## Searching point defects in crystals that contain bromine for a wanted change in volume per atom

We look for a crystal with a change in volume per atom of -5.70 %, within 0.20 %. There are 10 point defects in crystals that contain bromine to choose from. Each candidate is calculated on its own, with MACE-MPA-0+D3(BJ) in MACE.

Earlier calculations give the distance to the site's neighbours of each candidate. The table lists them.

| candidate | crystal structure | defect | mean distance to neighbours (Å) |
|---|---|---|---|
| Cs2AgBiBr6 | Fm-3m | K-doped, cell of 40 atoms | 2.95 |
| SbSBr | Pnma | Te-doped, cell of 24 atoms | 2.95 |
| Al2PBrCl2 | P2/m | Zr-doped, cell of 24 atoms | 2.53 |
| K2PdBr4 | P4/mmm | Se-doped, cell of 28 atoms | 2.38 |
| Cs2SnI5Br | I4mm | Sb-doped, cell of 36 atoms | 2.97 |
| TiBrN | Pmmn | 25% S | 2.33 |
| NiBr2 | R-3m | 25% In | 2.69 |
| MgBr2 | CdI2 type | Se-doped, −0.5% biaxial strain in the (0001) plane, cell of 27 atoms | 2.56 |
| BeBr2 | Ibam | 25% Se | 2.20 |
| CsRbIBr | P4/mmm | S-doped, cell of 32 atoms | 3.35 |

Earlier results for point defects in crystals that contain bromine show a pattern. Those with a larger distance to the site's neighbours mostly have a larger change in volume per atom. This guides our choice.

First we calculate Te-doped SbSBr. Its change in volume per atom is 0.45 %. The result is too high. Next comes a crystal with a smaller distance to the site's neighbours. We take TiBrN with 25% S (2.33 Å) and get -2.22 %. The value is above the target. So the next crystal should have a smaller distance to the site's neighbours. BeBr2 with 25% Se has 2.20 Å, and it gives -5.78 %. This is the crystal we were looking for.